**Searching crystals that contain aluminium for a chosen density**

This page tracks a search among 11 crystals that contain aluminium. The goal is a density of 11.0 g/cm³, give or take 0.2 g/cm³. Candidates are calculated one by one with WC in Quantum ESPRESSO 7.5. Known values of mean atomic mass for the candidates:

| candidate | structure | mean atomic mass (u) |
|---|---|---|
| AlN | rock salt | 20.5 |
| GaAlN2 | P-4m2 | 31.2 |
| TiAl | CsCl type | 37.4 |
| Al2SbAs | P4/mmm | 62.7 |
| ScAlInN3 | P3m1 | 38.1 |
| AlFe2W | Heusler | 80.6 |
| AlCu2Ag | P-3m1 | 65.5 |
| GaAlP2 | P3m1 | 39.7 |
| AlFe | CsCl type | 41.4 |
| Al2PN | Pmc2_1 | 24.7 |
| Al3Ag | Cmmm | 47.2 |

Among crystals that contain aluminium, a higher mean atomic mass mostly goes with a higher density. This comes from earlier results. It helps us pick the next candidate.

We start with TiAl. The result is 3.9 g/cm³.

This is too low. So we pick a crystal with a higher mean atomic mass: AlFe2W, at 80.6 u. It gives 11.0 g/cm³.

This crystal matches the target within the tolerance. The search is done.